For BaBiO3 (C2/m), we search for the strain along [010] under uniaxial stress that yields a uniaxial stress of 0.8 GPa, allowing a deviation of 0.2 GPa. Each trial is a calculation with r2SCAN in the unnamed plane-wave code. Runs can be made at -1, -0.5, +0.5 and +1 %, but not at values in between or beyond these.

At -1 %, the initial run gives a value of -1.5 GPa. The result up to this point is too low. It is known that more stretching needs more tensile stress, so the setting has to be shifted accordingly, and with -0.5 % the calculation gives -0.7 GPa. A linear estimate from the last two runs places the target at roughly +0.44 %, so the next run is at the nearest available setting, +0.5 %. It gives 0.7 GPa. The result is close enough to the target value of 0.8 GPa to fall within the tolerance, and the search is complete after three runs.